**The band gap of ScAlN2 (P4/mmm) as a function of shear strain between [100] and [001]**

At what shear strain between [100] and [001] is the band gap of ScAlN2 (P4/mmm) equal to 0.70 eV, within 0.01 eV? We settle this with optB86b-vdW calculations in VASP. Calculations can be done at 0, +1.5, +3 and +4.5 % and at no other settings.

At +4.5 %, the first result is 0.55 eV. We started at the edge of the range and landed too low. From here the search can only go one way, so we try +1.5 %. This gives 0.66 eV. From a linear estimate, the target should lie near +0.4 %. The closest setting available is 0 %, giving 0.70 eV. That is within the tolerance, so the search ends here after three runs.

Here are all of these runs together, in the order in which we did them.

| strain (%) | band gap (eV) |
|---|---|
| 4.5 | 0.55 |
| 1.5 | 0.66 |
| 0 | 0.70 |